We want the pressure at which Si5Ge3 (P-43m) has a mean nearest-neighbour distance of 2.3490 Å, to within 0.0008 Å, and we find it with PBE+D2 calculations in Quantum ESPRESSO 7.5. Only 0, 0.5, 1, 1.5 and 2 GPa are available as settings for the runs.

To begin with, a run at 0 GPa gives 2.3614 Å.

Physics gives a clear hint here, since pressure usually brings the atoms closer together. As the value so far is too high, the next step is 1 GPa, which yields 2.3532 Å.

Drawing a straight line through the last two results puts the target near 1.51 GPa. We take 1.5 GPa, the closest setting on offer, and get 2.3486 Å.

That is close enough, and the search ends.